The task is to find the biaxial strain in the (001) plane at which InP (zinc blende) has a volume per atom of 25.60 Å³, to within 0.03 Å³. Calculations with vdW-DF-C09, run in SIESTA 5.4.2, are used for this. The admissible settings are -1.5, -0.75, 0, +0.75 and +1.5 %, and no values between them are computed.

Starting at 0 %, the calculation gives 25.97 Å³. The value so far is too high. Since stretching a crystal usually gives it more volume, the next setting is -1.5 %, which gives 25.61 Å³. This agrees with the target of 25.60 Å³ to within the tolerance, which ends the search after two runs.